Finding the strain along [100] under uniaxial stress that gives AgNO2 (Imm2) a wanted band gap

The task: find the strain along [100] under uniaxial stress at which AgNO2 (Imm2) has a band gap of 1.41 eV, to within 0.01 eV. Each run is an r2SCAN+D4 calculation in VASP. Keep in mind that runs can be done at -1.2, 0, +1.2 and +2.4 % and nowhere in between.

The search begins at 0 %, which gives 1.34 eV.

Too low. To learn which way to move, we run a second time at +2.4 % and get 1.41 eV.

That is close enough to the target of 1.41 eV, and we are done after two runs.